The target is a minimum direct gap of 1.98 eV for Al4GaP5 (Imm2), with a tolerance of 0.01 eV. The setting varied is strain along [010] under uniaxial stress, and each point is calculated with r2SCAN in VASP. Runs are restricted to -1, -0.5, 0, +0.5 and +1 %, with no intermediate settings possible.

At +0.5 %, the first calculation yields 1.92 eV. With the value too low and only one point so far, the next calculation is placed at 0 %, which yields 1.94 eV.

By a linear estimate, the target lies at about -1.00 %. The next run uses -1 %, the nearest available, and gives 1.98 eV. The tolerance is met, and the search concludes.